The task is to find the biaxial strain in the (001) plane that brings the volume per atom of GaInTe2 (I222) to 31.477 Å³. A deviation of up to 0.040 Å³ is accepted. We use PBE in GPAW 26.7.0. Only the settings -0.8, 0, +0.8 and +1.6 % are available for runs.

At +0.8 %, the first run yields 31.206 Å³. The current result is too low. Because stretching a crystal usually gives it more volume, the search turned to +1.6 %, which gave 31.499 Å³. The result lies within the tolerance. No further runs are needed.